Screening crystals that contain palladium for a target Debye temperature

Which of 15 crystals that contain palladium has a Debye temperature of 182.2 K, within 9.0 K? To answer this, the Debye temperature of one candidate after another is calculated with LDA in GPAW. Each candidate's mean atomic mass, which is already available, is given in the table below.

```
candidate     structure  mean atomic mass (u)
Hg2Pd            P4/mmm                 169.2
BaPdAs            P-6m2                 106.2
PdGe2          fluorite                  83.9
ScPd3        Cu3Au type                  91.1
Pd3Ru        Cu3Au type                 105.1
LuPdSb     half-Heusler                 134.4
LuPd3        Cu3Au type                 123.6
HfPdPb     half-Heusler                 164.0
VPd              P4/mmm                  78.7
HfPdGe     half-Heusler                 119.2
LaPd2Pb          P4/mmm                 139.7
LaPd3        Cu3Au type                 114.5
BaPd2P2          I4/mmm                  82.4
YPd3         Cu3Au type                 102.0
LaPdPb2          P4/mmm                 164.9
```

Among crystals that contain palladium, a higher mean atomic mass has mostly gone together with a lower Debye temperature in earlier results, and the search uses this as a guide. The first calculation, for ScPd3, yields a Debye temperature of 372.9 K. To bring the value down toward the target, we move to a higher mean atomic mass with HfPdPb, whose mean atomic mass is 164.0 u. Its result is 252.6 K. Since the last result is too high, Hg2Pd is chosen next for its higher mean atomic mass of 169.2 u. The calculation gives 179.6 K. This crystal meets the requirement, and the search is complete after three runs.